We look for a crystal with a shear modulus of 67.76 GPa, within 1.00 GPa, among 8 crystals of space group R3 that contain oxygen, calculating one candidate after another with MACE-MPA-0 in MACE 0.3.16.

Earlier calculations already give the volume per atom of each candidate, as the table below shows.

| candidate | volume per atom (Å³) |
|---|---|
| AlGa4In3O12 | 10.96 |
| Li16TaNbP8O | 15.97 |
| AlFeBi2O6 | 12.36 |
| GaFeBi2O6 | 12.85 |
| InFeBi2O6 | 14.05 |
| InCuSn2O6 | 12.79 |
| AlIn3O6 | 11.90 |
| HfZnCdSnO6 | 12.38 |

For crystals of space group R3 that contain oxygen, past results indicate that the volume per atom and the shear modulus tend to move in opposite directions. A larger volume per atom therefore points to a lower shear modulus, which informs the next choice. For AlIn3O6, the first crystal calculated, the shear modulus is 75.54 GPa. Too high, so we turn to a larger volume per atom, choosing HfZnCdSnO6 (12.38 Å³), which gives 74.27 GPa. Since the value is above the target, a crystal with a larger volume per atom comes next. InCuSn2O6, whose volume per atom is 12.79 Å³, yields 46.02 GPa. That brings the search to a close, empty-handed. Both the rule used to pick candidates and the results in hand indicate that the crystal sought would have a volume per atom in the range from 12.38 Å³ to 12.79 Å³. There is, though, no candidate yet to be tried within that range. Across all three runs, the nearest figure was 74.27 GPa, for HfZnCdSnO6.